**Setting thickness of a film with (110) faces so that BaS (rock salt) has the wanted ionisation energy**

At which thickness of a film with (110) faces does the ionisation energy of BaS (rock salt) reach 3.847 eV, within 0.010 eV? We answer this with PBEsol calculations in GPAW. We can only run the calculations at 6.7, 11.2, 15.7 and 20.2 Å.

Run one is at 11.2 Å. It gives 3.738 eV. Since the value is too low and one run cannot tell the direction, we also run at 20.2 Å. The result is 3.853 eV. This is within the tolerance, so the search ends here.